Screening crystals that contain sulfur for a wanted band gap

We are looking for a crystal among 11 crystals that contain sulfur with a band gap of 1.576 eV, give or take 0.100 eV. Each candidate is calculated in turn with PBE0 in VASP. These calculations start from structures that had already been relaxed with PBEsol.

For each candidate the mean atomic mass is already available:

```
candidate   structure  mean atomic mass (u)
SnS2            I-42d                    61
Na6LiAgS4        C2/m                    32
Zn3Be2SeS4        R3m                    42
K2BaS2          P-3m1                    56
Cd5HgS6            Pm                    80
LiScS2           R-3m                    29
Zn6Te3Se2S       P31m                    80
OsS2             Pnnm                    85
Ag3AsS3           R3c                    71
Zn6TeS5          P31m                    57
LiZnPS4           I-4                    33
```

Among crystals that contain sulfur, a higher mean atomic mass has mostly gone together with a smaller band gap in earlier results, which helps guide the choice here. Starting with LiZnPS4, we get 4.579 eV. That is too high, so we pick a crystal with a higher mean atomic mass next: OsS2, whose mean atomic mass is 85 u. It gives 1.565 eV. The result falls inside the tolerance, so this crystal is the one we were after.